This section asks what pressure brings the mean nearest-neighbour distance of TiWO5 (Pm) to 1.884 Å. A tolerance of 0.001 Å applies, and the calculations use PET-OMat-S in UPET. No settings other than 0, 2.5, 5 and 7.5 GPa can be run.

At 0 GPa, the first calculation gives 1.900 Å.

The value so far is too high. It is known that pressure usually brings the atoms closer together. The next run therefore uses 5 GPa, which gives 1.889 Å.

Fitting a straight line through the last two runs suggests about 7.3 GPa. At 7.5 GPa, the nearest available setting, the value is 1.884 Å.

This meets the target of 1.884 Å within the tolerance. Three runs were needed in total.